## Matching a target effective hole mass within crystals that contain indium

This search covers 11 crystals that contain indium. The target effective hole mass is 0.139 mₑ, within 0.009 mₑ. Candidates are calculated one after the other with PBE in VASP.

Known values of band gap from earlier calculations are given in the table for each candidate.

```
candidate            band gap (eV)
Al5In2As6P (Cm)              1.008
AlGaInP3 (Cc)                1.563
NaCaIn3P4 (P-43m)            0.514
Na2AlInSi4O12 (C2)           4.209
GaIn4P5 (R3m)                0.366
LiZn2InSe4 (I-42m)           1.360
AlIn2As2P (I-4m2)            0.445
Cs2InBiBrCl5 (I4mm)          1.397
Al3In3As4P2 (C222)           0.795
Al3Ga2InP6 (Cm)              1.549
AlGa3In4N8 (P-4)             0.482
```

Earlier results for crystals that contain indium show a trend. Those with a larger band gap mostly have a larger effective hole mass. This guides the choice of candidates. Run 1 is for AlGaInP3. It gives 0.238 mₑ. Too high. So the next candidate has a smaller band gap. This is Cs2InBiBrCl5, at 1.397 eV. Result: 0.187 mₑ. Above the target. Next candidate: Al5In2As6P, with a smaller band gap of 1.008 eV. Result: 0.196 mₑ. This step went away from the target, although the rule of thumb said otherwise. So the band gap does not explain everything. Al5In2As6P is set aside, and the search continues. Since the value is too high, the next candidate should have a smaller band gap. For Al3In3As4P2 (0.795 eV), the result is 0.143 mₑ. This crystal meets the target. The search is complete.